## Screening crystals that contain indium for a target volume per atom

This search looks among 14 crystals that contain indium for one with a volume per atom of 15.702 Å³, within 0.500 Å³. Candidates are calculated one by one with PBE in VASP 6.6.1.

All candidates have a known mean atomic mass. The table gives these values.

```json
[
  {"candidate": "AlInSbAs (P222_1)", "mean atomic mass (u)": 85},
  {"candidate": "YSc4Al4InN10 (P-1)", "mean atomic mass (u)": 32},
  {"candidate": "In3Pt2Sn (R3m)", "mean atomic mass (u)": 142},
  {"candidate": "GaIn5N6 (P3m1)", "mean atomic mass (u)": 61},
  {"candidate": "GaIn3Se2S4 (P1)", "mean atomic mass (u)": 70},
  {"candidate": "LiIn2Ir (Heusler)", "mean atomic mass (u)": 107},
  {"candidate": "GaInTe2 (R-3m)", "mean atomic mass (u)": 110},
  {"candidate": "In4AsN3 (P-43m)", "mean atomic mass (u)": 72},
  {"candidate": "In2AsN (Pmm2)", "mean atomic mass (u)": 80},
  {"candidate": "In3Ag (I4/mmm)", "mean atomic mass (u)": 113},
  {"candidate": "K2InCoF6 (Fm-3m)", "mean atomic mass (u)": 37},
  {"candidate": "Ga5InAs5P (Cm)", "mean atomic mass (u)": 72},
  {"candidate": "Ga2In2As3P (R3m)", "mean atomic mass (u)": 78},
  {"candidate": "In2BAs2N (P3m1)", "mean atomic mass (u)": 67}
]
```

Earlier results for crystals that contain indium show a trend. Those with a higher mean atomic mass mostly have a larger volume per atom. We use this to guide the choice.

We start with In3Pt2Sn, which gives 22.835 Å³.

The result is above the target. The next choice is LiIn2Ir, with a lower mean atomic mass of 107 u. It gives 17.464 Å³.

A linear estimate from the last two results gives a mean atomic mass of about 96 u. The closest remaining candidate is AlInSbAs, at 85 u. It gives 29.645 Å³.

This goes against the rule of thumb. AlInSbAs moved the result away from the target, so other factors besides the mean atomic mass matter. The search continues. Since the value is too high, we move to a lower mean atomic mass. The candidate is YSc4Al4InN10 (32 u), which gives 10.856 Å³.

The last two results, on a straight line, put the target near 46 u in mean atomic mass. The nearest remaining candidate, K2InCoF6 (37 u), gives 16.031 Å³.

This matches the target of 15.702 Å³. The search stops with this crystal.